The task is to find, among 12 crystals that contain molybdenum, one with a formation energy of -1.957 eV/atom, within 0.090 eV/atom. Candidates are calculated one by one with r2SCAN in VASP 6.6.1.

Below are the candidates with their mean nearest-neighbour distance, taken from earlier calculations.

<table>
<tr><th>candidate</th><th>structure</th><th>mean nearest-neighbour distance (Å)</th></tr>
<tr><td>Pd3W2MoSi3</td><td>I4mm</td><td>2.629</td></tr>
<tr><td>Ni4WMo3Se16</td><td>C2</td><td>2.428</td></tr>
<tr><td>MoSi2C3</td><td>P3m1</td><td>1.912</td></tr>
<tr><td>TiMo</td><td>Cmmm</td><td>2.664</td></tr>
<tr><td>W3MoO12</td><td>Cm</td><td>1.786</td></tr>
<tr><td>Li3GaMo2As2O14</td><td>P-1</td><td>1.782</td></tr>
<tr><td>Pd3Mo2</td><td>Cmcm</td><td>2.733</td></tr>
<tr><td>Zr3Ta3Mo2Si4</td><td>Amm2</td><td>2.628</td></tr>
<tr><td>IrMo3O8</td><td>P2/m</td><td>1.983</td></tr>
<tr><td>PtWMo2</td><td>P4/mmm</td><td>2.782</td></tr>
<tr><td>GaMoO4</td><td>Cmmm</td><td>1.935</td></tr>
<tr><td>Al3W2MoO12</td><td>C2/m</td><td>1.895</td></tr>
</table>

Earlier results for crystals that contain molybdenum show that a larger mean nearest-neighbour distance mostly goes with a higher formation energy. This guides the choice among these candidates.

We start with Zr3Ta3Mo2Si4, which gives -0.553 eV/atom. Above target. We move to a smaller mean nearest-neighbour distance and calculate IrMo3O8, at 1.983 Å. This gives -1.807 eV/atom. A straight line through the last two results puts the target at a mean nearest-neighbour distance of about 1.906 Å. Of the remaining candidates, MoSi2C3 comes nearest, at 1.912 Å. It gives 0.034 eV/atom. With MoSi2C3, the value went the wrong way. The mean nearest-neighbour distance alone does not decide the outcome. We go on. Since the result is too high, the next choice is Li3GaMo2As2O14, with a smaller mean nearest-neighbour distance of 1.782 Å. The calculation gives -1.999 eV/atom. This is within the tolerance. The search is complete.